# Searching crystals that contain indium for a crystal with a given band gap

Among 10 crystals that contain indium, the search looks for one with a band gap of 4.6 eV, within 0.1 eV. Each candidate is calculated separately with PBE0@PBE in GPAW. A prior relaxation with PBEsol provided the crystal structures for these calculations.

The mean atomic mass of each candidate is already known and is listed below.

| candidate | mean atomic mass (u) |
|---|---|
| GaInAsP (Pmn2_1) | 72.61 |
| InBSbP (R3m) | 69.59 |
| Zn2Al3InO8 (R-3m) | 32.47 |
| Al2Ga3InN6 (Cm) | 38.50 |
| YAlInN3 (I4mm) | 45.45 |
| InBSbP (P3m1) | 69.59 |
| GaInB2N4 (I-4) | 32.77 |
| Al5InAs4P2 (Pmm2) | 50.95 |
| Ga3InTl2P6 (P-4m2) | 76.55 |
| Ga5InN6 (Cm) | 45.62 |

Earlier results for crystals that contain indium show that those with a higher mean atomic mass mostly have a smaller band gap. The search uses this to choose the next candidate.

1. The first run, for YAlInN3, yields a band gap of 2.7 eV.
2. The result lies below the target. Next is Zn2Al3InO8, whose mean atomic mass of 32.47 u is lower, and the calculation gives 5.3 eV.
3. The linear estimate from the last two results is a mean atomic mass of about 35.96 u. The closest remaining candidate is Al2Ga3InN6, with 38.50 u. It gives 3.7 eV.
4. The last two results define a straight line that meets the target at a mean atomic mass of about 35.11 u. The nearest remaining candidate, GaInB2N4 at 32.77 u, yields 4.6 eV.

The value meets the target 4.6 eV within the tolerance, so this crystal is the result of the search.